## Ge3SnO8 (C2/m): adjusting biaxial strain in the (001) plane to reach a chosen band gap

Task for Ge3SnO8 (C2/m): tune the biaxial strain in the (001) plane until the band gap hits 1.396 eV, within 0.020 eV. All runs use r2SCAN in VASP. The structures come from an earlier relaxation with PBE, a different method from the one used here. We can run the calculations only at -1, -0.5, 0, +0.5 and +1 %.

We begin with 0 %, which yields 1.488 eV. The result lies above the target. To find out which way to go, we run at -0.5 % and get 1.575 eV.

The linear estimate from the last two runs points to +0.53 %. We run at +0.5 %, the closest setting we have, and get 1.408 eV. The value is close enough to 1.396 eV, so the search closes after three runs.